### Finding the biaxial strain in the (10-10) plane at which Al5GaN6 (P31m) reaches the wanted volume per atom

For Al5GaN6 (P31m), I look for the biaxial strain in the (10-10) plane at which the volume per atom comes to 10.554 Å³, within 0.020 Å³, using LDA in VASP 6.6.1. I can run the calculations at -1, 0, +1 and +2 % and at no other settings.

The first run, at 0 %, gives 10.410 Å³.
So far the value comes out too low. I choose +2 % next because stretching a crystal usually gives it more volume, and it gives 10.707 Å³.
Drawing a straight line through the last two results, I expect the target near +1.0 %. I run the nearest available setting, +1 %, and get 10.555 Å³.
This meets the target 10.554 Å³ within the tolerance, so no further runs are needed.